The question is which of 11 crystals that contain selenium reaches a volume per atom of 24.235 Å³, give or take 0.500 Å³. Each candidate gets its own MACE-MPA-0 calculation in MACE. For guidance, this is the known mean atomic mass of each candidate:

```
candidate	structure	mean atomic mass (u)
Ge2SeS3	Imm2	53
Cd6TeSeS4	C222	84
ScInTe2Se	P2/m	99
Sn5SeS4	Immm	80
Ca3GeSe4	Pmmm	64
HgSn3Se4	R-3m	109
HfSn3Se8	R-3m	97
ZnCdSeS	R3m	72
Zr2HfTiSe8	I-42m	87
W2SeO9	Cmmm	49
Zn3SeO2	Imm2	51
```

So to pick the next candidate, we lean on what earlier results show for crystals that contain selenium: those with a higher mean atomic mass mostly have a larger volume per atom. We begin with Zn3SeO2 and get a volume per atom of 15.280 Å³. Since the result is below the target, we pick Zr2HfTiSe8 with its higher mean atomic mass of 87 u. That gives 24.047 Å³. That's within the tolerance of the target, so we have found our crystal.